The defect formation energy of aluminium vacancies and a search for a chosen value

I tried to identify which of 10 aluminium vacancies has a defect formation energy matching 0.572 eV within 0.100 eV. For this I ran MACE-MPA-0 calculations in MACE 0.3.16, one candidate at a time.

The table below lists the maximum shift of a host atom of each candidate, taken from earlier calculations.

| candidate | crystal structure | defect | max. shift of a host atom (Å) |
|---|---|---|---|
| AlInP2 | R3m | Al vacancy (site 3 of 4), cell of 47 atoms | 0.4 |
| Al3Ga4As7 | R3m | Al vacancy (site 1 of 3), cell of 41 atoms | 0.3 |
| Al3Ag | C2/m | Al vacancy (next to 4 Ag and 8 Al), cell of 35 atoms | 0.1 |
| Al3SbAsP | P3m1 | Al vacancy (next to 3 As and 1 Sb), cell of 23 atoms | 0.4 |
| Zn2Al5 | C2/m | Al vacancy (next to 10 Al and 2 Zn), cell of 34 atoms | 0.1 |
| LiYAlSi2 | Imm2 | Al vacancy, cell of 34 atoms | 0.1 |
| Al6CoNiRu4 | Cmmm | Al vacancy (8-fold site), cell of 35 atoms | 0.1 |
| Al | hcp | Al vacancy, cell of 35 atoms | 0.0 |
| Al2InSb3 | P3m1 | Al vacancy (site 2 of 2), cell of 23 atoms | 0.2 |
| Al2AsP | R-3m | Al vacancy, cell of 51 atoms | 0.2 |

Since earlier results for aluminium vacancies show that a larger maximum shift of a host atom mostly means a higher defect formation energy, I used the maximum shift of a host atom to decide where to look next.

My first calculation was for the Al vacancy in Al6CoNiRu4, with a result of 3.645 eV. Because the result was too high, I looked for a smaller maximum shift of a host atom and chose the Al vacancy in Al at 0.0 Å. I got 0.630 eV. This crystal matches the target of 0.572 eV within the tolerance, which ended my search.